Calculations with MACE-MPA-0 in MACE 0.3.16 are made, candidate by candidate, to find which of 13 crystals that contain lead reaches an elastic constant C12 of 108.76 GPa within 3.00 GPa.

Listed below is the formation energy of every candidate, as known from earlier calculations.

```
candidate,formation energy (eV/atom)
NbSnPb2O6 (P4/mmm),-1.80
CdPbSe2 (R-3m),-0.53
CaLiPb2 (F-43m),-0.25
SrHf2PbO6 (P4/mmm),-3.12
CdPb3Te4 (R-3m),-0.40
Li2SnPb (P4/mmm),-0.29
CdPb2S3 (P-3m1),-0.52
ZrTiPb2O6 (P4/mmm),-2.47
Si5Ge5Pb2 (P3m1),0.19
SnPb4Se5 (I4/mmm),-0.55
Si9Pb (I-4m2),0.13
ZnSn2PbO6 (R3),-1.55
BaNb2PbO6 (Fm-3m),-2.48
```

Earlier results for crystals that contain lead show that those with a higher formation energy mostly have a lower elastic constant C12. For crystals that contain lead, this is used to guide the choice.

For CdPbSe2, the first candidate, an elastic constant C12 of 38.59 GPa is obtained. As the last value lies below the target, ZrTiPb2O6, with a lower formation energy of −2.47 eV/atom, follows. It yields 122.57 GPa. As the last value lies above the target, NbSnPb2O6, with a higher formation energy of −1.80 eV/atom, follows. It yields 110.59 GPa. This crystal is therefore the one sought, and the search ends after three runs.